### Finding the strain along [1-100] under uniaxial stress at which MoS2 (P6_3/mmc) has the desired volume per atom

Runs with SevenNet-0+D3(BJ) in SevenNet were used to locate the strain along [1-100] under uniaxial stress at which the volume per atom of MoS2 (P6_3/mmc) equals 17.14 Å³ to within 0.02 Å³. Runs are restricted to the following settings: -2, -1, 0, +1 and +2 %.

The first run is at 0 % and gives 17.02 Å³. So far the value is too low. The next setting follows from the fact that stretching a crystal usually gives it more volume, which points to +2 %. Its result is 17.17 Å³.

With the target between the values at 0 % and +2 %, the next setting is +1 %. The result there is 17.09 Å³. No available setting hits 17.14 Å³ within the tolerance. The target falls between +1 % and +2 %, and of these +2 % comes closest with 17.17 Å³. Linear interpolation between them puts the target at roughly +1.6 %.